**Finding the pressure at which AlAsO3 (R3m) attains a chosen density**

I sought the pressure at which the density of AlAsO3 (R3m) reaches 4.331 g/cm³ within 0.010 g/cm³, using PBE calculations in GPAW. Calculations can be carried out only at the following settings: 0, 1.5, 3, 4.5 and 6 GPa.

The initial calculation at 0 GPa resulted in 4.263 g/cm³. The value obtained so far was too low. Since pressure raises the density, I chose 3 GPa as the next setting, which gave 4.388 g/cm³. A straight line through the last two runs reaches the target at about 1.6 GPa. The nearest available setting is 1.5 GPa, which gave 4.327 g/cm³. The result agrees with the target within the tolerance, and the search was complete after three runs.